Finding the pressure at which Y2O3 (P-3m1) reaches a target density

We look for the pressure that brings the density of Y2O3 (P-3m1) to 5.540 g/cm³ (tolerance 0.020 g/cm³), using PBE in VASP. Runs are possible only at 0, 2.5, 5 and 10 GPa.

At 0 GPa, the first result is 5.451 g/cm³. With the value too low, the search turns to 5 GPa, because pressure raises the density. The run gives 5.642 g/cm³.

The linear estimate from the last two runs is about 2.3 GPa. We run at 2.5 GPa, the closest available setting, and get 5.549 g/cm³. With this result inside the tolerance, the search ends. It takes three runs in all.